Here it is shown how the biaxial strain in the (001) plane can be found at which the volume per atom of Si5GeSnC5 (Pm) equals 12.77 Å³ to within 0.04 Å³. Each run is a calculation with PBE+D3(BJ) in CP2K 2026.2. It should be kept in mind that runs are possible at -2, -1, 0, +1 and +2 % and at no other settings.

To begin with, a calculation is made at 0 %. It gives 12.38 Å³.

So far the result is too low. It is known that stretching a crystal usually gives it more volume. Accordingly, +1 % is tried next, and 12.57 Å³ is obtained.

A linear estimate from the last two runs puts the target at about +2.1 %. Since the nearest setting that can be used is +2 %, the next run is made there. It gives 12.76 Å³.

With 12.76 Å³ at +2 %, the target of 12.77 Å³ is met, after three runs in total.

A complete list of the runs, in the order in which they were made, is given below.

```
strain (%)  volume per atom (Å³)
0                          12.38
1                          12.57
2                          12.76
```